Target: a mean nearest-neighbour distance of 2.346 Å for GaAs (Pa-3), with a tolerance of 0.001 Å. We vary the pressure and calculate each case with Tersoff in LAMMPS. Only 0, 1, 2 and 4 GPa are possible settings for a run here.

At 0 GPa the result is 2.370 Å. We are too high at the moment. We know that pressure usually brings the atoms closer together. That points to 2 GPa, which gives 2.357 Å.

The linear estimate from the last two runs is about 3.7 GPa. The nearest setting we can use is 4 GPa: 2.346 Å. That lands within the tolerance around the target 2.346 Å, and we stop.